## Search among crystals of space group Pm-3m for a given density

With LDA in the unnamed code, 13 crystals of space group Pm-3m are calculated one at a time until a density within 0.600 g/cm³ of 6.093 g/cm³ is found.

Below is the known mean atomic mass of every candidate.

| candidate | mean atomic mass (u) |
|---|---|
| Hf | 178 |
| Ta | 181 |
| Bi | 209 |
| Ge | 73 |
| Sc | 45 |
| Ru | 101 |
| S | 32 |
| Os | 190 |
| In | 115 |
| Sb | 122 |
| Pb | 207 |
| Mg | 24 |
| Na | 23 |

Among crystals of space group Pm-3m, earlier calculations indicate that a higher mean atomic mass usually goes with a higher density, and the search is guided accordingly. Candidate 1: Na. Result: 1.069 g/cm³. Below target. Next: Ge, higher mean atomic mass (73 u). Result: 6.505 g/cm³. That identifies the crystal in question, and the search stops here.